This entry records the search for the strain along [001] under uniaxial stress at which the transverse strain of WMoO6 (P2_1/m) reaches -0.5 %, within 0.1 %. Each run is a MACE-MPA-0 calculation performed in MACE. Calculations are available only at the following settings: -3, -1.5, +1.5 and +3 %.

The initial setting is -3 %, and the corresponding result is 1.0 %. So far the result is too high. It is known that a crystal that is stretched in one direction usually shrinks across it. The search therefore moves to -1.5 %, which yields 0.5 %. A linear estimate based on the last two results places the target near +1.5 %. The closest setting that can be used is +1.5 %, and it yields -0.4 %. This value meets the target of -0.5 % within the tolerance, which concludes the search.